We search 13 crystals that contain cobalt for one with a longitudinal speed of sound of 5.272 km/s, within 0.100 km/s, computing candidates one by one with PBEsol in the unnamed plane-wave code. Known values of the volume per atom, taken from earlier calculations, are given for all candidates in the table.

| candidate | structure | volume per atom (Å³) |
|---|---|---|
| FeCo2Pb | Heusler | 13.6 |
| Al4CoNi3 | Im-3m | 11.6 |
| CoAg3 | Cu3Au type | 15.3 |
| LiCoIrSi | R-3m | 11.0 |
| TiAlCoCu | P4mm | 12.7 |
| CoRu | Cmcm | 11.7 |
| Co2IrSn3 | Cmmm | 17.5 |
| Na2GaCoO4 | C2/m | 9.8 |
| Ti2Co3Pt2Ir | C2/m | 13.0 |
| ThCo2H2 | P6/mmm | 10.8 |
| CoGe2 | I4/mmm | 13.8 |
| ZrCo2 | cubic Laves | 13.1 |
| FeCo2Ge | Heusler | 11.3 |

Among crystals that contain cobalt, a larger volume per atom has mostly gone with a lower longitudinal speed of sound in earlier results, and the search uses this as a guide. First up is CoRu: 6.781 km/s. Too high. Moving to a larger volume per atom, we try CoAg3 (15.3 Å³) and get 4.179 km/s. A linear estimate based on the last two results gives a volume per atom of about 13.8 Å³. Of the remaining crystals, CoGe2 is closest at 13.8 Å³, and its result is 4.639 km/s. Since the result falls short, the next pick has a smaller volume per atom: Ti2Co3Pt2Ir at 13.0 Å³, yielding 5.171 km/s. The linear estimate from the last two results is a volume per atom of about 12.8 Å³. TiAlCoCu, with 12.7 Å³, is nearest among those left and gives 6.289 km/s. The search ends without a match. Going by the results so far and the rule that guided the search, the wanted crystal should have a volume per atom between 12.7 Å³ and 13.0 Å³, but none of the untried candidates falls in that range. The closest result came from Ti2Co3Pt2Ir, at 5.171 km/s.